Among 13 point defects in crystals that contain oxygen, the aim was to find one with a substitution energy of 4.67 eV within 0.30 eV. The substitution energy was calculated for one candidate at a time with MACE-MPA-0 in MACE. Values of the change in volume per atom from earlier calculations are given for all candidates in the table that follows.

| candidate | crystal structure | defect | change in volume (%) |
|---|---|---|---|
| LaYScAlO6 | R3 | Sr-doped, cell of 40 atoms | 0.85 |
| MgTi2O5 | Cmcm | Ag-doped, cell of 48 atoms | 1.61 |
| In2Si2O7 | C2/m | Hf-doped, cell of 33 atoms | 0.13 |
| AlGaIn2O6 | P-6m2 | Zn-doped, cell of 40 atoms | 1.59 |
| MgZnSn2O6 | R3 | Sb-doped, cell of 40 atoms | 0.10 |
| ScInCu2O4 | P2/m | Cd-doped, cell of 32 atoms | 0.95 |
| La2O3 | P-3m1 | Si-doped, cell of 30 atoms | 4.56 |
| In2Ge2O7 | Fd-3m | Te-doped, cell of 44 atoms | 7.76 |
| Na2Ta4O11 | R-3c | Li-doped, cell of 34 atoms | -0.01 |
| GaIn3O6 | R3 | Sn-doped, cell of 40 atoms | 0.10 |
| Si2N2O | Cmc2_1 | Sb-doped, cell of 30 atoms | 3.49 |
| Al3GaO6 | Cm | Si-doped, cell of 30 atoms | -0.77 |
| MgZn3O4 | P3m1 | Cu-doped, cell of 32 atoms | -0.02 |

Candidates were selected using the trend found earlier for point defects in crystals that contain oxygen: a larger change in volume per atom mostly came with a higher substitution energy.

1. A first calculation for Li-doped Na2Ta4O11 yielded a substitution energy of 0.01 eV.
2. The next candidate, Sb-doped Si2N2O, was chosen for its larger change in volume per atom of 3.49 %, because the previous value was too low. It gave 5.83 eV.
3. As the last result was too high, the search moved to a smaller change in volume per atom and took Ag-doped MgTi2O5 (1.61 %), giving 6.18 eV.
4. The result of Ag-doped MgTi2O5 did not follow the expected trend and moved away from the target. This indicated that the change in volume per atom did not account for everything, and the search proceeded. The next candidate, Sr-doped LaYScAlO6, was chosen for its smaller change in volume per atom of 0.85 %, because the previous value was too high. It gave 2.56 eV.
5. A straight line through the last two results placed the target at a change in volume per atom of about 1.29 %. Of the remaining candidates, Zn-doped AlGaIn2O6 came closest (1.59 %) and gave 4.47 eV.

With this result, the crystal that was looked for had been found.